For ScAuO2 (P6_3/mmc), the biaxial strain in the (0001) plane is sought at which the in-plane stress equals -1.16 GPa within a tolerance of 0.20 GPa. The in-plane stress is calculated with PBEsol using Quantum ESPRESSO 7.5. Calculations are available only at -1, -0.5, +0.5 and +1 %.

At +1 %, the starting point, the calculation gives 2.07 GPa.

Because more stretching needs more tensile stress, a value that is too high points to -0.5 % as the next setting. This run gives -1.09 GPa. With this result inside the tolerance, the search is complete after two runs.